### Selecting a crystal with a set minimum direct gap from crystals that contain strontium

Among 14 crystals that contain strontium, the workflow seeks one with a minimum direct gap within 0.1 eV of 3.5 eV, calculating the minimum direct gap with PBEsol in Quantum ESPRESSO 7.5 for one candidate at a time. The table lists the formation energy for each candidate, taken from earlier calculations.

\begin{tabular}{lrr}
\hline
candidate & structure & formation energy (eV/atom) \\
\hline
SrMgO4 & I422 & -1.5576 \\
Sr2GaSbO6 & Fm-3m & -2.2783 \\
SrHfTiPbO6 & F-43m & -2.9236 \\
SrCaSn2O6 & Amm2 & -2.1970 \\
Sr3ZrHfO7 & I4mm & -3.3061 \\
SrZn2As2 & P-3m1 & -0.6520 \\
SrZnF4 & P4/mmm & -2.9781 \\
SrPbTe2 & R-3m & -1.0287 \\
Sr3ReH7 & P6\_3/mmc & -0.4697 \\
SrHfO3 & I4/mcm & -3.4847 \\
SrZr2Nb2Pb2O12 & R-3m & -2.7005 \\
BaSrI2F2 & R-3m & -2.6856 \\
BaSr2Ti3O9 & P-3m1 & -3.2547 \\
CsSr2AsCl2 & P-6m2 & -1.7198 \\
\hline
\end{tabular}

Earlier results for crystals that contain strontium indicate that those with a higher formation energy mostly have a smaller minimum direct gap, and the search uses this. Run 1: SrZn2As2, giving 0.3 eV. To raise the result, BaSr2Ti3O9 is tried, with a lower formation energy of -3.2547 eV/atom. It gives 2.1 eV. Since the value is too low, the next candidate is SrHfO3, whose formation energy is lower (-3.4847 eV/atom). Result: 4.3 eV. The linear estimate from the last two results is a formation energy of about -3.4011 eV/atom. The closest candidate left is Sr3ZrHfO7, at -3.3061 eV/atom, which gives 3.5 eV. This crystal is the one sought, and the search ends.